**Which pressure gives FeHS2 (Cmcm) the mean nearest-neighbour distance we want?**

At which pressure does the mean nearest-neighbour distance of FeHS2 (Cmcm) reach 1.876 Å, within 0.003 Å? I answer this with CHGNet 0.3.0 calculations in the chgnet package. You can choose among 0, 3, 6 and 9 GPa, since these are the settings at which runs can be done.

The first calculation is at 0 GPa. It gives 1.934 Å.

With the value too high, I look at what we know: pressure usually brings the atoms closer together. This points me to 6 GPa, and that run gives 1.888 Å.

That step was in the right direction, though too small. At 9 GPa, further along, I get 1.876 Å.

This meets the target of 1.876 Å within the tolerance, and the search stops.